Calculations with PBEsol, run in Quantum ESPRESSO, are used here to find the pressure that brings the volume per atom of Ba2LaRuO6 (P-1) to 14.613 Å³ within 0.070 Å³. Runs are possible at 0, 4, 8 and 16 GPa, and at no other settings.

At 0 GPa, the starting point, the result is 15.405 Å³. It is well established that pressure lowers the volume per atom. Given that the current value is too high, 4 GPa is the natural next choice, and it yields 14.978 Å³. Going by a straight line through the last two runs, the target should be near 7.4 GPa. The nearest setting, 8 GPa, produces 14.606 Å³. Close enough: the search is complete.